**Selecting a candidate by minimum direct gap from films with (010) faces**

Question: which of 9 films with (010) faces has a minimum direct gap of 1.482 eV, within 0.050 eV? The minimum direct gap is calculated for one candidate at a time with PBEsol in the unnamed code.

From earlier calculations, the mean nearest-neighbour distance of each candidate is:

| candidate | crystal structure | film | mean nearest-neighbour distance (Å) |
|---|---|---|---|
| Ga5SbAs4(010) | Cm | 4.1 Å | 2.42 |
| SbPO4(010) | P2_1/m | 18.2 Å | 1.65 |
| GaIn2AsP2(010) | Cc | 6.2 Å | 2.42 |
| In2O3(010) | Pbcn | 8.3 Å | 2.10 |
| Ga3InSb2AsP(010) | Cm | 10.5 Å | 2.47 |
| Al4GaAs5(010) | Cm | 8.0 Å | 2.43 |
| Sr2ZnBiP(010) | P2_1/m | 8.9 Å | 2.58 |
| SrCaCd4Sb4(010) | C2/m | 7.0 Å | 2.90 |
| In4Te3O3(010) | Cm | 4.2 Å | 2.31 |

As earlier results for films with (010) faces show, a larger mean nearest-neighbour distance usually means a smaller minimum direct gap. Candidates are chosen with this in mind. Starting with Ga3InSb2AsP(010) gives a minimum direct gap of 0.768 eV. With the result too low, the search moves to In4Te3O3(010), whose mean nearest-neighbour distance is 2.31 Å, a smaller value. It yields 1.475 eV. That matches the target of 1.482 eV, and the search ends after two runs.